The question is at which biaxial strain in the (100) plane the in-plane stress of Sr2TiO4 (I4/mmm) reaches −4.930 GPa, within 0.400 GPa. We answer it with r2SCAN calculations in VASP. The set of possible runs is limited to -1.5, -0.75, +0.75 and +1.5 %.

We start at +0.75 % and get 2.136 GPa. The current value is too high. It is known that more stretching needs more tensile stress. Following that, the next setting is −1.5 %, with a result of −4.802 GPa. This is close enough to the target of −4.930 GPa, and we can stop.